### Screening crystals of three elements by effective hole mass

This part of the data set looks for a crystal among 10 crystals of three elements whose effective hole mass is 1.660 mₑ, to within 0.070 mₑ. Candidates are calculated one after the other with mBJ in VASP 6.6.1. The geometries come from an earlier relaxation with PBE and were kept as they were for the present calculations. Values of the band gap for all candidates, taken from earlier calculations, appear in the following table.

| candidate | structure | band gap (eV) |
|---|---|---|
| YScN2 | C2/m | 1.030 |
| SiGeS4 | I-4 | 3.185 |
| InBiF4 | P2_1 | 3.697 |
| Sc5AlN6 | R3 | 1.800 |
| ZnCdTe2 | P3m1 | 1.810 |
| GaInP2 | R3m | 1.502 |
| TaNbSe5 | Cm | 0.675 |
| ScNbO4 | P-4m2 | 2.816 |
| NaLiTe2 | P6_3/mmc | 0.491 |
| MgBeO2 | P3m1 | 5.934 |

The choice of candidates followed a trend seen in earlier results for crystals of three elements, where a larger band gap mostly comes with a larger effective hole mass.

1. The search starts with ZnCdTe2, whose effective hole mass comes out at 0.373 mₑ.
2. Being below the target, this calls for a larger band gap. The next candidate is therefore SiGeS4, whose band gap of 3.185 eV leads to 1.642 mₑ.

That result matches the target of 1.660 mₑ, so this crystal is the one that was sought.